### Screening crystals of space group Imma by volume per atom

12 crystals of space group Imma are candidates. Target volume per atom: 12.2 Å³, within 0.5 Å³. Each is calculated in turn with LDA in CP2K 2026.2. Mean atomic mass is known for all candidates and listed here:

| candidate | mean atomic mass (u) |
|---|---|
| Cd2SnO4 | 58.2 |
| MgZnNi | 49.5 |
| MgGaInO4 | 39.0 |
| Ca3GeO | 41.8 |
| InCuSnO4 | 51.6 |
| Sn4Se3S | 93.0 |
| ZnCdSnO4 | 51.5 |
| LaYI2O2 | 85.6 |
| ZnAlGaO4 | 32.3 |
| Mg2SnO4 | 33.0 |
| Zn2SnO4 | 44.8 |
| AlCuSnO4 | 39.0 |

Among crystals of space group Imma, a higher mean atomic mass has mostly gone with a larger volume per atom in earlier results. The choice follows this. Cd2SnO4 first: 13.7 Å³. The result is too high, so InCuSnO4 follows, its mean atomic mass lower at 51.6 u. Result 12.3 Å³. This crystal lies within tolerance of the target, and the search is complete.